Candidates among crystals that contain gallium with a prescribed elastic constant C33

To find a crystal with an elastic constant C33 of 441.7 GPa (tolerance 10.0 GPa) among 11 crystals that contain gallium, we calculated candidates individually with PET-OMAD-S in UPET.

Below, the candidates are listed together with their mean nearest-neighbour distance, taken from earlier calculations.

```
candidate    structure  mean nearest-neighbour distance (Å)
MgZn4GaOs2        R-3m                               2.6160
Li2Ga2HgAs        P3m1                               2.6612
AlGa5PN5          P3m1                               1.9654
Zn4GaCdOs2        R-3m                               2.6087
GaInBN3           P3m1                               1.7843
GaAgO2        P6_3/mmc                               2.0181
Ga2InBiN2         P3m1                               2.1482
Ga3SbAs2          P3m1                               2.4815
Ga3In4Sb7          R3m                               2.7171
Ti2GaCu         P4/mmm                               2.6938
Al2Ga5As4P3        R3m                               2.3952
```

The choice of the next candidate was based on earlier results for crystals that contain gallium, in which a larger mean nearest-neighbour distance mostly accompanies a lower elastic constant C33. Starting with MgZn4GaOs2, we obtain an elastic constant C33 of 273.0 GPa. Being too low, the value calls for a smaller mean nearest-neighbour distance. For Ga2InBiN2, with 2.1482 Å, the result is 122.2 GPa. Against the expected trend, Ga2InBiN2 moved the result further from the target. Since the mean nearest-neighbour distance does not account for everything, we continued. Next, GaInBN3 was chosen for its smaller mean nearest-neighbour distance of 1.7843 Å, since the previous value was too low. It yields 446.8 GPa. With this result within the tolerance, the crystal meets the target of 441.7 GPa, and no further candidates were examined.